# The biaxial strain in the (001) plane at which LaCuSO (P4/nmm) reaches a target volume per atom

At which biaxial strain in the (001) plane does the volume per atom of LaCuSO (P4/nmm) come to 15.980 Å³, within 0.030 Å³? We determine this with PET-OMAD-S in UPET. Calculations are possible at -2, -1, 0, +1 and +2 % and at no intermediate or further settings.

The search begins at 0 %, where the result is 16.322 Å³.

The current result is too high. It is known that stretching a crystal usually gives it more volume. The search accordingly steps to -2 %, where the value becomes 15.980 Å³. The result meets the target within the tolerance, and the search stops after two runs.